Which of the crystals that contain bromine has the wanted Fermi velocity

This search goes through 9 crystals that contain bromine to find one whose Fermi velocity is 2.31 ×10⁵ m/s, within 0.10 ×10⁵ m/s. Candidates are run one at a time with PBEsol in Quantum ESPRESSO. The table below lists the mean atomic mass of each candidate, which is already known.

```
candidate        mean atomic mass (u)
KTiPBr (R3m)                    49.46
Ni2AsBr (P-6m2)                 68.05
Au2BrCl (Amm2)                 127.32
Cu2AsBr (R3m)                   70.48
Mn2PBr (R-3m)                   55.19
Ni2BrN (P-4m2)                  52.82
Ni2SbBr (P-6m2)                 79.76
Co2PBr (P-6m2)                  57.19
Cd2AsBr (P-6m2)                 94.91
```

For crystals that contain bromine, earlier results suggest that the Fermi velocity is mostly higher when the mean atomic mass is higher. The choice of candidates follows this trend.

The search begins with Mn2PBr, whose Fermi velocity is 2.57 ×10⁵ m/s. The target lies below this result, so the search continues with KTiPBr, which has a lower mean atomic mass of 49.46 u. It yields 0.97 ×10⁵ m/s. From a straight line through the last two points, the target should lie near a mean atomic mass of 54.26 u. Among the remaining candidates, Ni2BrN (52.82 u) is closest, and it yields 2.31 ×10⁵ m/s. Its result is within the tolerance, so the search stops here with this crystal as the answer.